The aim here is to find the thickness of a hydrogen-capped film with (110) faces at which the minimum direct gap of Sn (diamond) equals 0.34 eV to within 0.06 eV. The calculations use PBEsol as implemented in GPAW. Calculations are available only at 4.6, 6.9, 9.2 and 11.5 Å.

The search starts at 4.6 Å, where the result is 1.61 eV. A value that is too high at the extreme setting of the range leaves only one direction open. The search continued with 9.2 Å and obtained 0.58 eV.

Moving further in the same direction, to 11.5 Å, gives 0.35 eV. This satisfies the tolerance around the target 0.34 eV, and the search concludes after three runs.